Task: among 15 crystals of space group P4mm, find one with a longitudinal speed of sound of 5.107 km/s to within 0.090 km/s. Candidates are calculated one after another with PET-OMat-S in UPET 0.3.1. The mean atomic mass of each candidate is already known:

```json
[
  {"candidate": "Ta3Cr3N4", "mean atomic mass (u)": 75},
  {"candidate": "Cu3TeSe", "mean atomic mass (u)": 79},
  {"candidate": "Al3Ni3CuPt", "mean atomic mass (u)": 64},
  {"candidate": "TaAlCu2", "mean atomic mass (u)": 84},
  {"candidate": "Al3NiPtRh", "mean atomic mass (u)": 73},
  {"candidate": "Al3FeNi3Ag", "mean atomic mass (u)": 53},
  {"candidate": "HfNb2WN2", "mean atomic mass (u)": 96},
  {"candidate": "Fe3CoNiPt", "mean atomic mass (u)": 80},
  {"candidate": "MnFe3Ni2Pd2", "mean atomic mass (u)": 69},
  {"candidate": "FeNi4Pd2Pt", "mean atomic mass (u)": 87},
  {"candidate": "Ca2Hg2SbAs", "mean atomic mass (u)": 113},
  {"candidate": "Mn2Cu2AsP", "mean atomic mass (u)": 57},
  {"candidate": "TiNiRuW", "mean atomic mass (u)": 98},
  {"candidate": "MnZnAlCu", "mean atomic mass (u)": 53},
  {"candidate": "Ti2Al2Ni2CuRu", "mean atomic mass (u)": 54}
]
```

The choice is guided by earlier results for crystals of space group P4mm, where a higher mean atomic mass mostly came with a lower longitudinal speed of sound. Run 1 is FeNi4Pd2Pt, and the longitudinal speed of sound comes out as 4.897 km/s. Too low, so we chose TaAlCu2, with a lower mean atomic mass of 84 u. It gives 4.730 km/s. The result for TaAlCu2 goes against the guide, so there is more at play than mean atomic mass. We keep going. Since the value is too low, we choose Ta3Cr3N4, with a lower mean atomic mass of 75 u, and obtain 6.342 km/s. Going by a linear estimate, the target sits at a mean atomic mass of about 82 u. We ran Fe3CoNiPt (80 u), the closest left, and got 5.050 km/s. Fe3CoNiPt does it, with 5.050 km/s. That is four runs in total.